We looked for the pressure at which MgSn3O4 (P4mm) has a density of 5.215 g/cm³, to within 0.050 g/cm³, using MACE-MPA-0+D3(BJ) in MACE. The possible settings were 0, 2, 4, 6 and 8 GPa, and runs were restricted to these.

We started at 2 GPa, which gave 5.638 g/cm³. Because pressure raises the density and the last result was too high, the next setting followed directly: 0 GPa. Its run gave 5.218 g/cm³. This was close enough to 5.215 g/cm³, which ended the search after two runs.